## The shear modulus of Al2O3 (R-3c) as a function of share of Al replaced by Ga: locating the target

This part of the work searches over share of Al replaced by Ga for Al2O3 (R-3c) until its shear modulus matches 94.5 GPa to within 3.0 GPa, using SevenNet-l3i5 calculations in SevenNet 0.13.0. We can carry out the calculations at 0, 25, 50, 75 and 100 %, and at no other settings.

We started at 25 % and got 121.9 GPa. That is too high, and one run doesn't tell us which way to go, so we tried 50 % next. It gives 108.3 GPa. The linear estimate from the two most recent runs is about 75 %, so we went to the nearest available setting, 75 %. That gives 94.5 GPa. With that inside the tolerance, we can stop. The search used three runs altogether.